The aim is the biaxial strain in the (001) plane that brings the minimum direct gap of Bi3SbTe3Se3 (Cm) to 0.841 eV within 0.005 eV. The calculations use HSE06@PBE in GPAW. The calculations start from structures previously relaxed with r2SCAN. Calculations are available only at 0, +1, +2 and +3 %.

The first run, at +3 %, gives 0.938 eV.

The first run sat at the edge of the available settings and exceeded the target. The search therefore moved inward to +1 %, where the result was 0.890 eV.

Since the last step approached the target without reaching it, we go further, to 0 %, and obtain 0.841 eV.

The target of 0.841 eV is thus met within the tolerance, and the search stops here.